For BP (zinc blende), the strain along [110] under uniaxial stress is sought at which the minimum direct gap comes to 4.328 eV, with a tolerance of 0.010 eV. The runs are G0W0@PBE calculations performed in VASP 6.6.1. The calculations were performed on structures relaxed beforehand with PBEsol. Within the present scheme, calculations are possible exclusively at -1.5, -1, -0.5 and 0 %.

The initial run is made at -1.5 % and yields 4.078 eV. The search began at an extreme of the available settings. The value obtained there was too low, which leaves only settings on one side. Of these, -1 % is taken next and gives 4.164 eV. A linear estimate from the last two runs gives about -0.05 %. Since 0 % is the nearest available setting, it is used next, yielding 4.331 eV. At 0 %, the value of 4.331 eV falls within the tolerance, which concludes the search after three runs.